We look for the biaxial strain in the (010) plane that gives Ni3Au (Imm2) a density of states near the Fermi level of 1.70 states/eV per atom, within 0.01 states/eV per atom. Each run is a PBEsol calculation in Quantum ESPRESSO 7.5. Runs were possible at a fixed set of settings only. These were 0, +0.5, +1 and +1.5 %.

We start at +1.5 %. The result is 1.77 states/eV per atom.

A value that is too high at an end of the range leaves just one direction to go. So the search moves to +1 %. This run gives 1.74 states/eV per atom.

Fitting a straight line to the last two runs gives about +0.33 %. So the next run is at +0.5 %. It gives 1.70 states/eV per atom.

That meets the target of 1.70 states/eV per atom, so the search is over.